Goal: a mean nearest-neighbour distance of 1.9452 Å for TiVO4 (Cmmm), within 0.0010 Å, by tuning the biaxial strain in the (100) plane. Calculations: MACE-MPA-0 in MACE. The settings open to me are -2.4, -1.6, -0.8 and 0 %, and nothing else.

Starting at 0 %, I get 1.9637 Å. So far the result is too high. I know that stretching a crystal usually moves its atoms apart, so the next setting to try was −0.8 %. It gave 1.9546 Å. The last two runs, joined by a straight line, point to about −1.63 %. The closest I can take is −1.6 %, which gives 1.9453 Å. That matches 1.9452 Å within tolerance. Done.

The table below collects the runs from this entry in the order I ran them.

```
strain (%)  mean nearest-neighbour distance (Å)
0                                        1.9637
−0.8                                     1.9546
−1.6                                     1.9453
```